Adjusting the share of Ga replaced by Al to set the density of Ga3InSb2As2 (Pm)

In this section, the share of Ga replaced by Al was sought at which the density of Ga3InSb2As2 (Pm) reached 5.39 g/cm³ to within 0.07 g/cm³. The runs were made with PET-OMAD-S in UPET. Only the settings 0, 33.3, 66.7 and 100 % were open to calculation.

The value obtained in the first run, at 100 %, was 4.51 g/cm³. The opening run sat at the limit of the available settings and fell short of the target. With every remaining setting lying on one side, 33.3 % followed and gave 5.19 g/cm³. A straight line through the last two runs reached the target at about 14 %. The nearest available setting was 0 %, which gave 5.54 g/cm³. The search ended without success. Between the neighbouring settings 0 % and 33.3 % the result crossed the target of 5.39 g/cm³, but both values lay outside the tolerance. The nearer of the two was 0 %, at 5.54 g/cm³, and a straight line between them gave about 14 % for the target.